The question is which of 12 zinc-doped crystals has a substitution energy of 1.940 eV, within 0.200 eV. The substitution energy is calculated for one candidate at a time with MACE-MPA-0+D3(BJ) in MACE 0.3.16.

From earlier calculations, the distance to the site's neighbours of each candidate is already known:

\begin{tabular}{lrrr}
\hline
candidate & crystal structure & defect & mean distance to neighbours (Å) \\
\hline
Al2O3 & R-3c & Zn-doped, cell of 40 atoms & 2.0581 \\
Sr2NbAlO6 & Fm-3m & Zn-doped, cell of 40 atoms & 2.0410 \\
AlBP2 & P3m1 & Zn-doped, cell of 36 atoms & 2.2645 \\
ScSbTe3 & – & Zn-doped, sheet, cell of 20 atoms & 3.2052 \\
GaCuSe2 & I-42d & Zn-doped, cell of 32 atoms & 2.4399 \\
Al4Se3S & P3m1 & Zn-doped, cell of 32 atoms & 2.4259 \\
Ga4Te3S & Cm & Zn-doped, cell of 32 atoms & 2.5938 \\
GaIn3O6 & R3 & Zn-doped, cell of 40 atoms & 2.1385 \\
Sc2GaInO6 & R3 & Zn-doped, cell of 40 atoms & 2.1321 \\
GaSe & – & Zn-doped, sheet, cell of 36 atoms & 2.4814 \\
GaInSe2 & P-3m1 & Zn-doped, −1.2\% biaxial strain in the (0001) plane, cell of 32 atoms & 2.5300 \\
Ga4SeS3 & Cm & Zn-doped, cell of 32 atoms & 2.4344 \\
\hline
\end{tabular}

Earlier results for zinc-doped crystals show that those with a larger distance to the site's neighbours mostly have a lower substitution energy, which helps guide the choice of the next candidate. First up is Zn-doped Al2O3, with a result of 5.215 eV. The result is too high, so a crystal whose distance to the site's neighbours is larger comes next. That is Zn-doped Ga4Te3S (2.5938 Å), which gives 0.416 eV. Following a linear estimate based on the last two results, a distance to the site's neighbours near 2.4237 Å should hit the target. Among the candidates left, Zn-doped Al4Se3S (2.4259 Å) is nearest and gives 0.733 eV. That is too low, so the next candidate should have a distance to the site's neighbours that is smaller: Zn-doped AlBP2, with 2.2645 Å. It gives 0.704 eV. This is a step away from the target for Zn-doped AlBP2, which the rule of thumb did not predict, so the distance to the site's neighbours is not the whole story. The search continues with the remaining candidates. Being too low, this calls for a candidate with a distance to the site's neighbours that is smaller. Zn-doped Sc2GaInO6, at 2.1321 Å, gives 2.346 eV. A straight line through the last two results puts the target at a distance to the site's neighbours of about 2.1648 Å. Of the remaining candidates, Zn-doped GaIn3O6 comes closest at 2.1385 Å, and it gives 1.993 eV. That matches the target of 1.940 eV, and the search ends after six runs.